## Finding the number of layers that gives SnSeS (P3m1) a chosen band gap

For SnSeS (P3m1), we look for the number of layers that brings the band gap to 2.318 eV, allowing a tolerance of 0.020 eV. Each run is a PBE0@PBE calculation in GPAW 26.7.0. All structures had first been relaxed with PBE+D3(BJ), and the calculations were then done on those structures. Calculations can be run only at the settings 1, 2, 3 and 4 layers.

We start with 4 layers and obtain 1.965 eV. Since the first run sat at an extreme setting and gave too low a value, only one direction is left to search. The next run used 2 layers. It gave 2.116 eV. We moved in the right direction but did not go far enough. The next run is at 1 layer, further on, and gives 2.314 eV. With this, the target of 2.318 eV is met within the tolerance, and we stop.